Which of 12 crystals that contain tungsten has a mean nearest-neighbour distance of 1.9228 Å, within 0.0300 Å? I calculated the mean nearest-neighbour distance with MACE-MPA-0 in MACE, one candidate at a time. Each candidate's mean atomic mass was available before the search:

| candidate | mean atomic mass (u) |
|---|---|
| ZrWN2 (P-6m2) | 75.77 |
| NbW2CN2 (Amm2) | 83.44 |
| Sr2WO5 (Pnma) | 54.88 |
| WPN3 (Amm2) | 51.37 |
| TaWC2 (Pmm2) | 97.20 |
| HfTi2WO8 (Cm) | 48.84 |
| W6Mo (R-3) | 171.28 |
| Ta2W2C3N (Fmm2) | 97.45 |
| NbW3 (Cu3Au type) | 161.11 |
| WPbO5 (Amm2) | 67.29 |
| RuWO5 (Amm2) | 52.13 |
| Hf2W3N5 (R-3m) | 97.85 |

Earlier results for crystals that contain tungsten show that those with a higher mean atomic mass mostly have a larger mean nearest-neighbour distance, and I used this to guide my choice.

First up is ZrWN2, with a mean nearest-neighbour distance of 2.2057 Å.

That is too high, so next comes a crystal with a lower mean atomic mass: HfTi2WO8, with 48.84 u. It gives 1.9182 Å.

That meets the target of 1.9228 Å, so this crystal is the one.